Calculations with PBEsol in VASP are carried out at several settings of thickness of a film with (010) faces in order to determine where the density of states near the Fermi level of NbW (Cmmm) reaches 1.000 states/eV per atom, within 0.020 states/eV per atom. Calculations are available only at the following settings: 4.5, 6.8, 9.1 and 11.3 Å.

Starting at 4.5 Å, the value obtained is 1.202 states/eV per atom. With the first run placed at the limit of the range and its value above the target, the choice of direction is fixed. The workflow proceeds to 6.8 Å, for which the result is 0.999 states/eV per atom. This value agrees with the target of 1.000 states/eV per atom within the tolerance, so no further run is required.